The question addressed is which of 15 crystals that contain niobium has a formation energy of -0.4336 eV/atom, within 0.1000 eV/atom. The formation energy is calculated one candidate at a time with MACE-MPA-0 in MACE 0.3.16. The mean nearest-neighbour distance of each candidate, as known from earlier calculations, is listed in the following table.

```
candidate           mean nearest-neighbour distance (Å)
NbNO (C2/m)                                        1.95
ZrNb2Ru2N5 (Imm2)                                  2.12
Nb8Sn (I4/mmm)                                     2.85
Ti2Nb2CN (Pm)                                      2.13
Nb2WMo2 (I4/mmm)                                   2.77
YNbC2 (R-3m)                                       2.33
HfNbSiO6 (Imm2)                                    1.98
NbGe2 (P6_222)                                     2.71
NbAlCO (P3m1)                                      1.97
TiNbTe2Se2 (Pm)                                    2.64
MgNb2Pb3O9 (P-3m1)                                 2.15
Zr2Hf4NbN7 (C2/m)                                  2.23
Sr2NbRuO6 (P4/mcc)                                 2.14
TaNb3S8 (Cmmm)                                     2.43
Ba2ZrNbO6 (P4/mmm)                                 2.26
```

Earlier results for crystals that contain niobium show that those with a larger mean nearest-neighbour distance mostly have a higher formation energy. This trend is used to guide the choice of candidates.

1. A first calculation was made for NbNO, giving -1.7338 eV/atom.
2. To bring the result up, a candidate with a larger mean nearest-neighbour distance is needed. The next calculation is for YNbC2, with a mean nearest-neighbour distance of 2.33 Å, and gives -0.4670 eV/atom.

The result matches the target, -0.4336 eV/atom, and this crystal is accepted. The search is completed after two runs.